The task is to find, among 11 crystals that contain hafnium, a crystal whose maximum atomic spin moment lies within 0.2 μB of 4.7 μB. Candidates are calculated one after the other with PBE+U in VASP.

The table below collects the volume per atom of the candidates, as found in earlier calculations.

| candidate | structure | volume per atom (Å³) |
|---|---|---|
| HfMn2CrO6 | Pmm2 | 13.1 |
| La3HfCo5O14 | P1 | 13.5 |
| Rb2HfMn3F12 | R-3m | 18.9 |
| HfV2SnO8 | I-42m | 10.7 |
| Sr3HfCr2O9 | C2/m | 12.4 |
| Ba4EuHf4S13 | I4/mmm | 25.7 |
| HfNiAgF7 | Cmcm | 14.0 |
| HfMn4Pb5O15 | Cmm2 | 12.7 |
| Ba4HfV3O12 | Cmmm | 13.4 |
| Gd2HfRh5B2 | P4/mbm | 15.4 |
| EuHfCu7 | C2/m | 15.2 |

In earlier results for crystals that contain hafnium, a larger maximum atomic spin moment is mostly found together with a larger volume per atom. This helps in picking the next candidate.

1. The first candidate is Sr3HfCr2O9, and its maximum atomic spin moment comes out as 2.1 μB.
2. The result is too low. Turning to a larger volume per atom, the next candidate is Rb2HfMn3F12 (18.9 Å³), which gives 4.7 μB.

The search ends here, as this crystal is the one that was looked for.